It is to be found which of 9 crystals that contain aluminium reaches an effective electron mass of 0.221 mₑ to within 0.010 mₑ. For this, MS2 calculations in GPAW 26.7.0 are run on one candidate at a time. Earlier calculations provide the minimum direct gap of every candidate, as shown below.

\begin{tabular}{lrr}
\hline
candidate & structure & minimum direct gap (eV) \\
\hline
GaAlN2 & P-4m2 & 2.88 \\
AlIn2P3 & I-4m2 & 1.80 \\
AlIn2AsP2 & P3m1 & 1.09 \\
Y2ScAlO6 & P-6m2 & 3.55 \\
Al3SbAs2 & I-4m2 & 1.69 \\
Cs2AlGaS4 & C2 & 3.78 \\
AlInP2 & P-4m2 & 2.18 \\
AlGaAg2Se4 & I-4 & 1.12 \\
Al4Sb2AsP & I-42m & 1.09 \\
\hline
\end{tabular}

Earlier results for crystals that contain aluminium show that those with a larger minimum direct gap mostly have a larger effective electron mass. This trend is used to guide the choice of candidates.

1. A first calculation was made for AlGaAg2Se4, giving 0.126 mₑ.
2. To bring the result up, a candidate with a larger minimum direct gap is needed. The next calculation is for AlIn2P3, with a minimum direct gap of 1.80 eV, and gives 0.144 mₑ.
3. The value is too low. The search moves to a larger minimum direct gap. For AlInP2, with 2.18 eV, the result is 0.337 mₑ.

At this stage the search is considered complete, with no crystal found. The results so far, read together with the search rule, point to a minimum direct gap between 1.80 eV and 2.18 eV. No untried candidate is located in that range. Of all the results, the one for AlIn2P3 came closest, at 0.144 mₑ. The total effort amounted to three runs.